# Finding the pressure at which Cs (bcc) reaches a target density

The aim of this numerical experiment is to find the pressure at which the density of Cs (bcc) reaches 6.34 g/cm³, within 0.20 g/cm³, using PBEsol calculations in the unnamed code. Only the settings 0, 0.3, 0.7, 1.5, 3, 5 and 7.5 GPa are admissible in the runs, which means that the search proceeds over these values alone.

The first run, at 0 GPa, gives 2.04 g/cm³.
As the current result is too low and pressure raises the density, the search continues on the side this indicates, with 0.7 GPa. That run gives 2.56 g/cm³.
A straight line through the last two runs reaches the target at about 5.79 GPa. The nearest available setting is 5 GPa, and there the calculation gives 5.05 g/cm³.
Fitting a straight line to the last two results suggests a setting of about 7.23 GPa. The run at 7.5 GPa, which is closest to this estimate, gives 6.21 g/cm³.
Since this falls inside the tolerance, the search ends, after four runs in total.